Finding the pressure that gives TiPtTe2Se2 (P-3m1) a chosen volume per atom

Calculations with rev-vdW-DF2, run in VASP, can tell us at which pressure the volume per atom of TiPtTe2Se2 (P-3m1) comes to 23.427 Å³, within a tolerance of 0.080 Å³. It helps to keep in mind that the calculations cover just 0, 1, 2, 3 and 4 GPa, and nothing beyond these settings.

We begin at 3 GPa, which gives 22.687 Å³. It is known that pressure lowers the volume per atom. Because the result obtained so far is too low, the next run uses 2 GPa, and it yields 23.055 Å³.

Drawing a straight line through the two most recent results points to about 1.0 GPa. We take the closest setting, 1 GPa, and get 23.477 Å³. This is close enough to the target of 23.427 Å³, so the search stops after three runs.